## A crystal with a set band gap, sought among crystals that contain lithium

Which of 10 crystals that contain lithium has a band gap of 1.116 eV, to within 0.100 eV? To answer this, the band gap is calculated for one candidate at a time, with revTPSS in VASP 6.6.1.

The following table shows the formation energy of the candidates, as found in earlier calculations.

| candidate | structure | formation energy (eV/atom) |
|---|---|---|
| NaLiS2 | P6_3/mmc | -0.95 |
| LiBiO3 | R-3c | -1.20 |
| LiPb | WC type | -0.20 |
| Li2ZrTeO6 | R3 | -2.15 |
| LiTaO3 | R-3 | -2.62 |
| LiPd | WC type | -0.33 |
| Li2TiTeO6 | R3 | -2.03 |
| Li2SnTeO6 | R3 | -1.62 |
| Li2TaVO6 | R-3 | -2.39 |
| Li2NbBiO6 | Fm-3m | -1.57 |

Earlier results for crystals that contain lithium show that those with a higher formation energy mostly have a smaller band gap. This guides the choice of the next candidate. We start with LiPd. Its band gap is 0.000 eV. Since the value falls short of the target, the next candidate should have a lower formation energy. This is NaLiS2, at -0.95 eV/atom, which yields 1.114 eV. That matches the target, 1.116 eV, and the search ends here.